For BaCaTi2O6 (P4/mmm) I wanted the biaxial strain in the (001) plane at which the maximum zone-centre phonon frequency without LO shift reaches 759 cm⁻¹, within 1 cm⁻¹. I searched for it with rigid-ion Morse calculations in LAMMPS 22 Jul 2025. The available settings are 0, +0.5, +1 and +1.5 %. No runs are possible between or beyond these values.

I began with a run at +0.5 % and got 763 cm⁻¹. The value is too high, and one run alone does not show the direction. A second run at +1.5 % gave 772 cm⁻¹. The last two runs put the target at about +0.06 % on a straight line. At 0 %, the nearest available setting, I got 759 cm⁻¹. Since this lies within the tolerance, no further runs were needed. The search took three runs in total.